### Searching among crystals with the zinc-blende structure for a chosen density

The target is a density of 5.55 g/cm³, with a tolerance of 0.10 g/cm³, and the candidates are 9 crystals with the zinc-blende structure. Their density is calculated one by one with PBEsol in GPAW. The table below lists the candidates together with their mean atomic mass, which is already known.

```
candidate  mean atomic mass (u)
GaGe                         71
RhGe                         88
CrP                          41
RbO                          51
SiC                          20
YS                           60
MgSe                         52
PbTe                        167
LiCl                         21
```

Earlier results suggest a useful rule for crystals with the zinc-blende structure: where the mean atomic mass is higher, the density is mostly higher as well. The search followed this rule in choosing candidates. The first calculation is made for MgSe and gives 3.28 g/cm³. With the result too low, RhGe is chosen next for its higher mean atomic mass of 88 u. It gives 7.27 g/cm³. The last two results define a straight line that reaches the target at a mean atomic mass of about 72 u. Of the candidates not yet calculated, GaGe (71 u) is closest, and its result is 5.04 g/cm³. After three runs, the search stops here. The mean atomic mass of the wanted crystal should lie between 71 u and 88 u, as follows from the results gathered so far and from the rule used to guide the search. No untried candidate has a mean atomic mass in this range, and the nearest value found was 5.04 g/cm³ for GaGe.